## Finding the pressure that gives LiCuS (half-Heusler) a chosen minimum optical phonon frequency

The question here is at which pressure the minimum optical phonon frequency of LiCuS (half-Heusler) reaches 236 cm⁻¹, within 4 cm⁻¹. We answer it with PBEsol calculations in the unnamed plane-wave code. We can run the calculation at 0, 4, 8 and 12 GPa, and at no other setting.

The search begins at 0 GPa, with a result of 166 cm⁻¹. Since the first run, at the very edge of the range, fell short of the target, the search could only move one way. The run at 8 GPa followed and returned 216 cm⁻¹.

From the last two runs, a linear estimate gives about 11.2 GPa. At 12 GPa, the nearest available setting, the result is 236 cm⁻¹. With this result inside the tolerance, the search is complete. It took three runs in total.

All runs from this section are summarised below, listed in the order in which they were done.

| pressure (GPa) | min. optical phonon at Γ (cm⁻¹) |
|---|---|
| 0 | 166 |
| 8 | 216 |
| 12 | 236 |